# Search for a target net spin moment per atom among films that contain manganese

The search covers 12 films that contain manganese, with the goal of a net spin moment per atom of 1.223 μB to within 0.050 μB. Candidates are calculated one by one with r2SCAN as implemented in VASP 6.6.1. Structural relaxation was done separately, with PBE, before the properties were calculated.

The table below lists the density of states near the Fermi level of each candidate, taken from earlier calculations.

```
candidate          crystal structure                     film  DOS within 0.2 eV of the Fermi level (states/eV per atom)
MnB(001)                        Pnma                    8.2 Å                                                       0.47
MnNiAs(110)             half-Heusler                   10.0 Å                                                       0.40
MnGaGe(100)                   P4/nmm                    5.9 Å                                                       0.42
YMnAs2(100)                   P4/nmm                    5.8 Å                                                       0.44
Mn3CrB4(001)                       –   8 Å, Cr at the surface                                                       0.49
MnPtSb(110)             half-Heusler                    8.8 Å                                                       0.42
MnGa(110)                     P4/mmm                    3.8 Å                                                       0.64
Mn2As(001)                    P4/nmm                   12.6 Å                                                       0.58
SrMnPbO4(001)                      –  12 Å, Pb at the surface                                                       0.09
MnCoPd2(110)                    Pmmm                    4.4 Å                                                       0.53
MnFeNi2(100)                   I-4m2                    7.1 Å                                                       0.70
Mn3Al5Fe2Ge5(100)                  –  10 Å, Fe at the surface                                                       0.41
```

The choice is guided by earlier results for films that contain manganese, in which a higher density of states near the Fermi level was mostly accompanied by a larger net spin moment per atom. The search begins with YMnAs2(100), and the calculation gives 0.835 μB. The value falls short of the target. The next choice is MnCoPd2(110), which has a higher density of states near the Fermi level of 0.53 states/eV per atom, and the calculation gives 1.768 μB. Because the last result is too high, the search moves to a crystal with a lower density of states near the Fermi level, namely MnB(001) (0.47 states/eV per atom). The result is 1.220 μB. That result is within the tolerance, so this is the crystal that was sought.